This entry records the search for a crystal, among 14 crystals of four elements, with a formation energy of -0.2031 eV/atom, within 0.0400 eV/atom. The formation energy is calculated with PBE+D3(BJ) in VASP, one candidate at a time.

Earlier calculations provide the volume per atom for every candidate, as given in the following table.

```
candidate,structure,volume per atom (Å³)
NbWSeS3,Cm,18.4
TaSn3Te3Se5,Pm,27.2
TiPt4Te5Se5,P3m1,22.5
Li3AlGa2S6,C2,18.5
NbWMo2S8,Imm2,17.6
ScNbP2Cl2,P-6m2,18.8
Mo3TeSe4S,Cm,20.1
GeSn4Se5S5,P3m1,23.3
ZrTiN2Cl2,Pmm2,18.0
Ga4TeSeS2,R3m,24.1
LiH3CO3,Pna2_1,9.4
Al2B3AsN6,Amm2,11.0
TiZnPbS4,R3m,22.3
ReMoSe2S2,Pm,18.3
```

Earlier results for crystals of four elements show that those with a larger volume per atom mostly have a higher formation energy. This trend guides the choice of the next candidate.

1. The initial calculation, for ZrTiN2Cl2, returns -1.7209 eV/atom.
2. This lies below the target. With its larger volume per atom of 27.2 Å³, TaSn3Te3Se5 is calculated next and gives -0.1932 eV/atom.

This lies within the tolerance around the target of -0.2031 eV/atom, so this crystal is the one sought. The search required two runs.